Screening films that contain zinc for a required surface energy

Using r2SCAN+D4 in the unnamed code, we calculate the surface energy of 12 films that contain zinc one by one until we find a value within 0.05 J/m² of 0.72 J/m². Previous calculations provide the mean nearest-neighbour distance for every candidate:

| candidate | crystal structure | film | mean nearest-neighbour distance (Å) |
|---|---|---|---|
| ZnTe(110) | zinc blende | 10.9 Å | 2.60 |
| ZnSb2(001) | Pa-3 | 6.6 Å | 2.74 |
| Mg2Zn3Te5(010) | R3m | 4.4 Å | 2.61 |
| ZnHgSe2(100) | Pna2_1 | 14.3 Å | 2.46 |
| Zn2Cd2SeS3(11-20) | R3m | 6.0 Å | 2.37 |
| ZnCd3O4(010) | C2/m | 4.9 Å | 2.03 |
| Mg3ZnO4(110) | P4/mmm | 6.3 Å | 2.09 |
| ZnCdO2(110) | P4/mmm | 9.0 Å | 2.16 |
| MgZnO2(110) | P4/mmm | 17.0 Å | 2.11 |
| MgZn4O5(100) | C2/m | 4.3 Å | 1.87 |
| Zn2GaNO2(100) | Cmc2_1 | 4.8 Å | 1.89 |
| SrZnO2(010) | Pnma | 5.0 Å | 2.00 |

Among films that contain zinc, a larger mean nearest-neighbour distance has mostly gone with a lower surface energy in earlier results, and this guides which candidate to try next. Starting with ZnCd3O4(010), we obtain 1.49 J/m². That is above the target, so the next candidate should have a larger mean nearest-neighbour distance: Zn2Cd2SeS3(11-20), whose mean nearest-neighbour distance is 2.37 Å. It gives 0.57 J/m². The result falls short, so we pick ZnCdO2(110), with a smaller mean nearest-neighbour distance of 2.16 Å. Its result is 0.74 J/m². This crystal meets the target of 0.72 J/m² within the tolerance, so it is the one we were looking for, found after three runs.